Searching crystals of space group P-6m2 for a chosen mean nearest-neighbour distance

We have 13 crystals of space group P-6m2. We want one with a mean nearest-neighbour distance of 2.300 Å, give or take 0.010 Å. Each candidate is calculated separately with LDA in SIESTA 5.4.2.

We already know the mean atomic mass of each candidate. They are shown in the table below.

| candidate | mean atomic mass (u) |
|---|---|
| ZnPbS2 | 84.2 |
| Mo2AlC | 57.7 |
| MgZnSe2 | 61.9 |
| W2Se3S | 106.1 |
| Nb2MoCN2 | 53.6 |
| ZrTaAlC | 77.8 |
| TaNbW2Se4S4 | 90.5 |
| GaTe | 98.7 |
| TaNbMo2S8 | 60.2 |
| Zr2VN3 | 45.9 |
| AgGaS2 | 60.4 |
| WPCl | 83.4 |
| InBC | 45.9 |

Here is a useful pattern from earlier results. Among crystals of space group P-6m2, the mean nearest-neighbour distance is mostly larger when the mean atomic mass is higher. This guides the search. First we calculate TaNbW2Se4S4. The result is 2.492 Å. The value lies above the target. The next candidate should have a lower mean atomic mass. MgZnSe2 has 61.9 u, and it gives 2.514 Å. This step did not help. The result for MgZnSe2 went the wrong way. The mean atomic mass is only a rough guide. So we keep searching. To bring the result down, we take a crystal with a lower mean atomic mass, namely Zr2VN3 at 45.9 u. Its result is 2.182 Å. A straight line through the last two results puts the target at a mean atomic mass of about 51.6 u. Of the remaining candidates, Nb2MoCN2 comes nearest (53.6 u), and it gives 2.179 Å. The result for Nb2MoCN2 is a surprise. It lies further from the target, although the mean atomic mass suggested otherwise. The mean atomic mass is not the only factor. The search continues. With the result below the target, we turned to TaNbMo2S8, whose mean atomic mass of 60.2 u is higher, and found 2.417 Å. By a straight line through the last two points, the target lies near 57.0 u in mean atomic mass. Mo2AlC (57.7 u) is nearest and gives 2.297 Å. This is the crystal we were looking for. The search stops here.